Which share of B replaced by Cl gives TaNbB2 (Amm2) a density of states near the Fermi level of 0.39 states/eV per atom, within 0.01 states/eV per atom? Runs with r2SCAN in VASP 6.6.1 settle this. Before these calculations, the structures were relaxed with PBEsol. Restrict the search to 0, 7.14, 12.5 and 25 %, since these are the only settings at which runs can be carried out.

Run 1 at 0 %: 0.20 states/eV per atom. Since the first run was already at an end of the range and came out too low, all remaining settings lie on one side. 12.5 % is next and gives 0.36 states/eV per atom. Not far enough yet. Going on to 25 % gives 0.39 states/eV per atom. This is within the tolerance of the target, so the search ends here.